## Selection of crystals of space group I-4m2 by estimated Vickers hardness

Which of 12 crystals of space group I-4m2 has an estimated Vickers hardness of 5.0 GPa, within 0.3 GPa? The estimated Vickers hardness is calculated for one candidate at a time with PBEsol in VASP.

From earlier calculations, the candidates have the following bulk moduli.

```
candidate   bulk modulus (GPa)
AlB2As3                 108.88
Si2C                    156.17
AlGa2AsP2                80.17
Ga3In2Sb5                47.40
Al2InSb3                 50.03
AlB2P3                  131.37
Al3PN2                  146.50
GaIn2AsP2                67.37
AlIn2Sb2As               49.91
Al2GaAs2N                94.45
AlB2Sb3                  81.75
Ga3AsN2                 126.75
```

In earlier results for crystals of space group I-4m2, those with a higher bulk modulus mostly showed a higher estimated Vickers hardness. Candidates are chosen with this in mind.

Ga3In2Sb5 is taken first and gives 3.8 GPa.

Too low, so the search turns to a higher bulk modulus, choosing Al2InSb3 (50.03 GPa), which gives 3.9 GPa.

To raise the result, GaIn2AsP2, with a higher bulk modulus of 67.37 GPa, is calculated next: 5.2 GPa.

This crystal meets the criterion, and the search concludes after three runs.